Target: a lattice parameter a of 10.3616 Å, within 0.1000 Å. Candidates: 13 crystals with the spinel structure. Method: SCAN in VASP, one candidate per run. The candidates and their known mean atomic masses:

| candidate | mean atomic mass (u) |
|---|---|
| Si2GeN4 | 26.40 |
| In2CdS4 | 67.18 |
| MgCr2O4 | 27.47 |
| MgTi2O4 | 26.29 |
| Ga2CdS4 | 54.30 |
| ZrSi2N4 | 29.06 |
| MgSc2O4 | 25.46 |
| Y2CdS4 | 59.78 |
| CaCo2S4 | 40.88 |
| Sc2CdS4 | 47.22 |
| MgIn2O4 | 45.42 |
| Al2CdSe4 | 68.89 |
| Al2CdS4 | 42.09 |

Earlier results for crystals with the spinel structure show that those with a higher mean atomic mass mostly have a larger lattice parameter a. This guides the choice of candidates. The calculation for In2CdS4 comes first and yields 10.9007 Å. The result exceeds the target. Next comes Y2CdS4, whose mean atomic mass is lower at 59.78 u. Result: 11.2272 Å. The result for Y2CdS4 moved away from the target, against the rule of thumb. The mean atomic mass alone does not decide the outcome. The search continues. Since the value is above the target, the search moves to a lower mean atomic mass. Sc2CdS4, at 47.22 u, yields 10.7617 Å. A straight line through the last two results puts the target at a mean atomic mass of about 36.42 u. Of the remaining candidates, CaCo2S4 comes nearest (40.88 u) and gives 10.1090 Å. Fitting a straight line to the last two points places the target near a mean atomic mass of 43.33 u. Al2CdS4, with 42.09 u, is nearest among those left and yields 10.2750 Å. With this result inside the tolerance, the crystal is identified and the search is complete after five runs.